Which of 15 crystals with the half-Heusler structure has a lattice parameter a of 5.37 Å, to within 0.04 Å? The lattice parameter a is obtained candidate by candidate from PBE calculations in VASP. The mean atomic mass of each candidate is already known and is listed below.

| candidate | mean atomic mass (u) |
|---|---|
| ZrPtSi | 104.8 |
| GaCuPt | 109.4 |
| HfRhSb | 134.4 |
| CoNiSi | 48.6 |
| MnNiSb | 78.5 |
| TiOsTe | 121.9 |
| MgPtSb | 113.7 |
| LuNiSb | 118.5 |
| DyPdBi | 159.3 |
| GaInPt | 126.5 |
| LiZnN | 28.8 |
| AlInCu | 68.4 |
| TaFeSb | 119.5 |
| HfSO | 75.5 |
| RuMoSi | 75.0 |

Earlier results for crystals with the half-Heusler structure show that those with a higher mean atomic mass mostly have a larger lattice parameter a. This trend guides the choice of candidates.

1. Calculated first, HfRhSb has a lattice parameter a of 6.39 Å.
2. The value lies above the target. The search therefore moves to CoNiSi, with a lower mean atomic mass of 48.6 u, and obtains 5.36 Å.

This crystal is therefore the one sought, and the search ends.